### Screening films with (010) faces by ionisation energy

Among 14 films with (010) faces, we seek one with an ionisation energy of 5.197 eV within 0.100 eV. The calculations use LDA as implemented in Quantum ESPRESSO, one candidate at a time. Known values of the band gap, from earlier calculations, are listed for each candidate in the table.

```
candidate           crystal structure    film  band gap (eV)
MgZn2S3(010)                       Cc  11.5 Å           2.58
V2Mn2O7(010)                     C2/m   4.3 Å           0.17
ZrPbS3(010)                      Pnma   7.4 Å           1.52
In3As2P(010)                     Imm2  12.7 Å           0.72
Sc2GeTe3Se(010)                  Imm2   8.6 Å           0.20
Pb2SeS(010)                      C2/m   4.2 Å           1.53
Pt3Se4S2(010)                      Cm   3.7 Å           0.20
GaIn2AsP2(010)                   Imm2  18.3 Å           0.73
Al2In2As3P(010)                    Cm   4.1 Å           1.70
TiZnMoO6(010)                      Cm   7.3 Å           2.56
Hf3TiO8(010)                     Immm  10.0 Å           2.22
Mg2CdHg2Te3S2(010)                 Cm   6.5 Å           1.57
Al2Ga3P5(010)                      Cm   5.7 Å           0.32
SiSe2O6(010)                   P2_1/c   6.5 Å           2.48
```

Earlier results for films with (010) faces show that a larger band gap mostly goes with a higher ionisation energy. This trend guides the choice of candidates.

We start with Hf3TiO8(010), which gives 7.512 eV. This exceeds the target. The next candidate has a smaller band gap. We choose V2Mn2O7(010), with 0.17 eV, which yields 4.712 eV. A linear estimate from the last two results suggests a band gap near 0.53 eV. The closest remaining candidate is In3As2P(010), with 0.72 eV. Its result is 5.100 eV. The target, 5.197 eV, is thus met by this crystal. In total the search took three runs.